At what pressure does the lattice parameter c of Al4As2PN (R3m) reach 36.72 Å, within 0.04 Å? We answer this with r2SCAN calculations in VASP. Runs are limited to 0, 3, 6 and 9 GPa, and no intermediate settings are available.

At 0 GPa, the starting point, the result is 37.03 Å.

So far the value is too high. It is known that pressure usually shortens the lattice parameters. The search therefore moves to 6 GPa, which gives 36.48 Å.

The last two results define a straight line that meets the target at about 3.4 GPa. At 3 GPa, the nearest setting available, the value is 36.74 Å.

The result is within the tolerance of the target value, so no further runs are needed.